**The mean nearest-neighbour distance of ZrNbSi2O8 (I-4m2) as a function of biaxial strain in the (110) plane**

Using PET-OMAD-S in UPET, we look for the biaxial strain in the (110) plane at which ZrNbSi2O8 (I-4m2) reaches a mean nearest-neighbour distance of 1.7163 Å, allowing a deviation of 0.0010 Å. The calculations can only be run at the following settings: -3, -1.5, 0, +1.5 and +3 %.

We start at 0 % and obtain 1.7127 Å. Our current result is too low. We know from physics that stretching a crystal usually moves its atoms apart. This points to +1.5 % as the next setting, and the calculation gives 1.7183 Å. The search therefore ends without a setting that reaches the target within the tolerance. The results for 0 % and +1.5 %, which sit next to each other in the range, bracket the target of 1.7163 Å, but both lie outside the tolerance. The best we can report is +1.5 %, with 1.7183 Å, and a linear interpolation places the target at roughly +1.0 %.